**Target gap between filled and empty levels for KCrP2S7 (C2) through adjustment of the share of S replaced by As**

This section describes a search: at which share of S replaced by As does the gap between filled and empty levels of KCrP2S7 (C2) come to 0.750 eV, within 0.020 eV? The calculations were done with PBE, using VASP. Only the settings 0, 4.76, 7.14 and 14.29 % can be computed, and the search is restricted to these values.

The search begins at 0 %, with a result of 1.215 eV. Because the first run already sat at the end of the range and came out too high, every remaining setting lies on one side of it. We therefore continued with 7.14 % and obtained 0.796 eV. Still short of the target, though the direction is right. A run at 14.29 % gives 0.744 eV. That is close enough to the target of 0.750 eV, and the search stops after three runs.